The aim is to find a crystal among 10 crystals that contain cadmium whose band gap is 1.1 eV, accurate to 0.2 eV. Candidates are run one at a time with SCAN in GPAW. Structures were not relaxed in these runs but taken from a prior relaxation with PBEsol.

For every candidate, the mean atomic mass is known in advance and is listed below.

| candidate | mean atomic mass (u) |
|---|---|
| Cd2SeS (P-4m2) | 84 |
| Na2CdSiO4 (Pmm2) | 31 |
| Cs2CdPbF6 (Fm-3m) | 70 |
| Li2CdCl4 (spinel) | 38 |
| CdAu (CsCl type) | 155 |
| Cd2AsH (P4/mmm) | 75 |
| MgCdSn2O6 (R3) | 47 |
| ZrCdAu6Se6 (R3) | 133 |
| ZnCdHgTe3 (P3m1) | 127 |
| CdS (wurtzite) | 72 |

The choice is guided by earlier results for crystals that contain cadmium, in which candidates with a higher mean atomic mass mostly have a smaller band gap.

1. A first calculation, for ZrCdAu6Se6, yields a band gap of 0.6 eV.
2. The result is too low. Choosing a lower mean atomic mass, we take ZnCdHgTe3, whose mean atomic mass is 127 u, and get 0.3 eV.
3. The result for ZnCdHgTe3 has moved away from the target, against the rule of thumb, so the mean atomic mass is clearly not all that counts. The search continues. Since the value is too low, a crystal with a lower mean atomic mass comes next. That is Cd2SeS, at 84 u, and it yields 1.2 eV.

This is the crystal in question, found after three runs.